The question is which of 9 crystals that contain gallium comes within 10.0 cm⁻¹ of a maximum zone-centre phonon frequency without LO shift of 329.0 cm⁻¹. Calculations with MACE-MPA-0 in MACE check one candidate at a time. From earlier calculations, the candidates have the following volumes per atom:

| candidate | volume per atom (Å³) |
|---|---|
| Ga3As2P (Cm) | 22.7 |
| AlGaSbP (Pm) | 24.8 |
| Ga2In3Sb4As (R3m) | 32.4 |
| GaInCu2O4 (P-3m1) | 12.9 |
| Al2Ga2SbP3 (Pm) | 22.7 |
| AlGa2BAs4 (Pm) | 21.2 |
| AlGa4As5 (I-4) | 23.6 |
| Sc2AlGa3N6 (P31m) | 12.4 |
| GaAg2BiS4 (I-42m) | 25.2 |

Earlier results for crystals that contain gallium show a trend: as the volume per atom grows, the maximum zone-centre phonon frequency without LO shift mostly falls. This trend steers the choice of the next candidate.

For Sc2AlGa3N6, the first candidate, the calculation gives 675.6 cm⁻¹. The result exceeds the target. We move to a larger volume per atom and pick GaAg2BiS4 (25.2 Å³), which gives 293.3 cm⁻¹. A straight line through the last two results puts the target at a volume per atom of about 24.0 Å³. Of the remaining candidates, AlGa4As5 comes closest (23.6 Å³) and gives 325.1 cm⁻¹. The result matches the target of 329.0 cm⁻¹ within the tolerance. This is the crystal the search looks for.